## Matching a target minimum direct gap within a set of crystals of three elements

The search covers 15 crystals of three elements. Target: a minimum direct gap of 0.83 eV, within 0.10 eV. Each run is one r2SCAN calculation in VASP for one candidate. We already know the formation energy of every candidate from earlier calculations. Here they are.

```
candidate           formation energy (eV/atom)
GaCuSe2 (P6_3/mmc)                     −0.3007
NaPt2S3 (R-3m)                         −0.7400
TiSnO4 (Pnc2)                          −2.6098
Pb5Te4Se (I4/mmm)                      −0.5318
Ca3SiTe (P-6m2)                        −0.9014
LuVS4 (I4_1/amd)                       −1.3663
ScInO3 (R32)                           −2.8384
CaMgS2 (P4/mmm)                        −1.9853
Rb2SnCl6 (Fm-3m)                       −1.7425
Pb4Te3S (C2/m)                         −0.5307
Li2AgSb (Cmcm)                         −0.4679
AlGa5N6 (P31m)                         −0.8472
AlIn2P3 (Cc)                           −0.4864
HfTiO4 (C2/m)                          −3.5873
HfCdN2 (I4_1/amd)                      −0.9709
```

For crystals of three elements, a higher formation energy mostly means a smaller minimum direct gap. We use this to choose the next candidate.

The search begins with HfTiO4, which gives 3.83 eV. The result is above the target. Next: a crystal with a higher formation energy, namely HfCdN2 (−0.9709 eV/atom). Result: 2.10 eV. Since the result is too high, we choose a crystal with a higher formation energy. This is GaCuSe2, at −0.3007 eV/atom. Its result is 0.50 eV. A straight line through the last two results puts the target at a formation energy of about −0.4389 eV/atom. Of the remaining candidates, Li2AgSb comes nearest (−0.4679 eV/atom). It gives 0.50 eV. Since the result is too low, we choose a crystal with a lower formation energy. This is NaPt2S3, at −0.7400 eV/atom. Its result is 1.21 eV. A straight line through the last two results reaches the target at a formation energy near −0.5944 eV/atom. The closest candidate still left is Pb5Te4Se (−0.5318 eV/atom), which gives 0.80 eV. So the search ends with this crystal, close enough to 0.83 eV.